This page tracks a search among 16 films that contain calcium. The goal is a work function of 3.63 eV, give or take 0.09 eV. Candidates are calculated one by one with PBEsol in the unnamed code.

Earlier calculations give the mean nearest-neighbour distance of each candidate. The table below lists them.

| candidate | crystal structure | film | mean nearest-neighbour distance (Å) |
|---|---|---|---|
| Ba3Ca2Mo15Te15(0001) | – | 11 Å, Ca at the surface | 2.777 |
| BaSrCa8(110) | P4/m | 18.6 Å | 3.841 |
| Ca3V3Se2O7(100) | – | 8 Å, Se at the surface | 1.995 |
| CaZnNiP2(100) | I-4m2 | 5.8 Å | 2.411 |
| Ca5Co6Ni4Si10(100) | – | 10 Å, Ni at the surface | 2.372 |
| CaVO3(100) | – | 8 Å, O at the surface | 1.924 |
| CaRu2O6(11-20) | P-31m | 7.8 Å | 1.900 |
| CaMg2(10-10) | P6_3/mmc | 16.2 Å | 3.212 |
| Sr2Ca2BiSbO(100) | I4mm | 11.9 Å | 2.724 |
| CaGaSn(10-10) | – | 8 Å, Sn at the surface | 2.848 |
| BaCaLi4(10-10) | – | 11 Å, Ba at the surface | 3.139 |
| SrCaVO4(001) | – | 13 Å, Ca at the surface | 2.071 |
| Ba2Sr6Ca(10-11) | – | 10 Å, Ca at the surface | 3.959 |
| BaSrCa2Sb2O(100) | I4mm | 7.2 Å | 2.742 |
| CaLi4Y(10-10) | – | 11 Å, Y at the surface | 3.125 |
| CaMnBi2(100) | P4/nmm | 6.8 Å | 2.910 |

For films that contain calcium, earlier results link mean nearest-neighbour distance and work function. As the mean nearest-neighbour distance rises, the work function usually falls. The choice follows that link. We start with CaGaSn(10-10). The result is 4.58 eV. Since the value is too high, we look for a larger mean nearest-neighbour distance. BaSrCa8(110) has 3.841 Å. It gives 2.76 eV. The last two results suggest, by a straight line, a mean nearest-neighbour distance of about 3.366 Å. Among those left, CaMg2(10-10) is nearest with 3.212 Å. It yields 3.20 eV. The result is below the target. The next candidate should have a smaller mean nearest-neighbour distance. We take CaMnBi2(100), whose mean nearest-neighbour distance is 2.910 Å, and get 3.68 eV. This is the crystal the search was after. It took four runs to find it.